Using GPAW with PBE, we search for the pressure that brings the Fermi velocity of Al2FeRu (P4/mmm) to 3.519 ×10⁵ m/s within 0.007 ×10⁵ m/s. Calculations are available only at 0, 2, 4 and 6 GPa.

At 0 GPa, the result is 3.466 ×10⁵ m/s.

The first run, at an extreme setting, gave a value too low, so only settings on one side remain. 4 GPa is next and gives 3.564 ×10⁵ m/s.

A straight line through the last two runs reaches the target at about 2.2 GPa. The nearest available setting, 2 GPa, gives 3.517 ×10⁵ m/s.

This is within tolerance of the target, and no further runs are needed.